At which biaxial strain in its plane does the work function of WTe2 (single layer) come to 4.456 eV, within 0.008 eV? Runs with PBE in CP2K were made to find out. No runs were possible between or beyond the listed settings, which were -1.5, -0.75, 0 and +0.75 %.

The run at 0 % came first and gave 4.392 eV.

The value was too low. With only one run, the direction was unknown, so a second run followed at −0.75 %, giving 4.346 eV.

The last two runs, joined by a straight line, met the target near +1.04 %. The next run used +0.75 %, as near as was available, and gave 4.461 eV.

The result fell within the tolerance, and no further runs were needed.